I want the strain along [001] under uniaxial stress at which VCu3S4 (P-43m) has a band gap of 1.280 eV, to within 0.006 eV. To find it, I run LAK calculations in VASP. I took the crystal structures from earlier relaxations with PBEsol. Runs are only possible at 0, +1.2, +2.4 and +3.6 %.

The first run, at 0 %, gives 1.313 eV. Starting from the extreme setting gave a value that is too high, so I move inward to +2.4 %. The result is 1.239 eV.

A straight line through the last two runs reaches the target at about +1.1 %. The nearest available setting is +1.2 %, which gives 1.279 eV. With this I have met the target of 1.280 eV after three runs.